### A search for a wanted elastic constant C12 among crystals of three elements

This search covers 13 crystals of three elements. The target elastic constant C12 is 121.87 GPa, with a tolerance of 7.00 GPa. One candidate at a time is calculated with PET-OMat-S, using UPET. The volume per atom of every candidate is known from earlier calculations. It is shown below.

```
candidate   structure  volume per atom (Å³)
ZrVC2          P4/mmm                 11.12
CoNi2Pd2          R3m                 12.82
ScTaO4         I4_1md                 12.16
Na8SeS3         Pm-3m                 24.39
Fe5Co3Pt2        R-3m                 12.68
TaW2N3         I4/mmm                 10.91
Al2CoNi           R3m                 12.84
Ta4FeS8         F-43m                 19.38
Ta2NbC3           P-6                 12.32
FePtSi4          R-3m                 14.48
TaAl3Ni2       P4/mmm                 13.57
Zr3Sn3N8           R3                 15.89
Ni2Mo3Si10     I4/mmm                 14.65
```

Earlier results for crystals of three elements help here. In them, volume per atom and elastic constant C12 mostly move in opposite directions. The choice of candidate follows from this. First, ZrVC2 is calculated. Its elastic constant C12 is 154.68 GPa. Since the result is too high, the next candidate has a larger volume per atom. It is Fe5Co3Pt2, whose volume per atom is 12.68 Å³. The calculation gives 163.20 GPa. The result for Fe5Co3Pt2 moved away from the target. This goes against the rule of thumb. So the volume per atom is not all that counts. The search goes on. Since the result is too high, the next candidate has a larger volume per atom. It is FePtSi4, whose volume per atom is 14.48 Å³. The calculation gives 121.40 GPa. This value is close enough to 121.87 GPa. The search is complete after three runs.